We looked for the pressure at which the density of MoTeO6 (P4/mbm) comes to 5.337 g/cm³, give or take 0.030 g/cm³. All runs were done with PBEsol in GPAW. The available runs cover 0, 5, 10, 15 and 20 GPa, and nothing in between or beyond.

The first run, at 0 GPa, gives 5.160 g/cm³.

The value so far is too low. Since pressure raises the density, the next setting to try is 10 GPa, which gives 5.521 g/cm³.

The last two points, joined by a straight line, hit the target at about 4.9 GPa. At 5 GPa, the nearest setting on offer, the result is 5.358 g/cm³.

This is close enough to the target of 5.337 g/cm³, and the search ends after three runs.